The question addressed here is which thickness of a film with (001) faces gives Na3SbS4 (I-43m) an ionisation energy of 6.489 eV, to within 0.008 eV. Runs are carried out with r2SCAN in VASP. The set of permitted settings is limited to 7.1, 10.7, 14.2 and 17.8 Å, and any run must use one of these.

A first calculation at 10.7 Å returns 6.519 eV. That is too high, but which way to go is not yet known from one run. A trial at 7.1 Å gives 6.690 eV. Since the value moved further from the target, the next run goes the other way, to 14.2 Å. The result is 6.491 eV. With this the target of 6.489 eV is met to within tolerance, and no further runs are needed.